Among 12 crystals that contain germanium, one was sought whose maximum zone-centre phonon frequency without LO shift came to 268.40 cm⁻¹, to within 10.00 cm⁻¹. The candidates were calculated one by one with PBEsol, using GPAW.

Before the search, the mean atomic mass of every candidate was available. These values are listed in the table that follows.

| candidate | structure | mean atomic mass (u) |
|---|---|---|
| CaGe2 | CdI2 type | 61.78 |
| SiGe3 | P2_1/m | 61.49 |
| ZnInGe | half-Heusler | 84.28 |
| Ti2WGe6 | C222 | 79.48 |
| TiGeC2 | P6_3mc | 36.13 |
| Si3Ge | R-3m | 39.22 |
| CaMgHfGe2 | Cmmm | 77.63 |
| Ti3Ta3SiGe2 | P-62m | 95.53 |
| GeSnTeSe | Cm | 99.48 |
| Ge3Sn | P3m1 | 84.15 |
| TiVGe2 | Pmmm | 61.02 |
| GeSnSeS | P3m1 | 75.59 |

For crystals that contain germanium, earlier work had found that the maximum zone-centre phonon frequency without LO shift tended to be lower when the mean atomic mass was higher. This served as a guide in choosing candidates.

The search began with GeSnTeSe, which gave 160.34 cm⁻¹.

The value lay below the target. The next candidate therefore had a lower mean atomic mass: ZnInGe, with 84.28 u, which gave 140.48 cm⁻¹.

With ZnInGe, the search moved away from the target, contrary to the rule of thumb. The mean atomic mass clearly did not account for everything, and the search continued. As the value was below the target, CaMgHfGe2 was calculated next, having a lower mean atomic mass, 77.63 u. It gave 288.37 cm⁻¹.

By a linear estimate through the last two results, the target lay at a mean atomic mass of about 78.53 u. Of those not yet calculated, Ti2WGe6, at 79.48 u, came closest. It gave 298.16 cm⁻¹.

The calculation for Ti2WGe6 went against the rule of thumb and led away from the target. Evidently more than the mean atomic mass mattered. The search went on. Since the result was too high, the search moved to Ge3Sn, a crystal with a higher mean atomic mass of 84.15 u. Its value was 269.35 cm⁻¹.

It was thus the crystal that had been looked for, with a result matching the target of 268.40 cm⁻¹.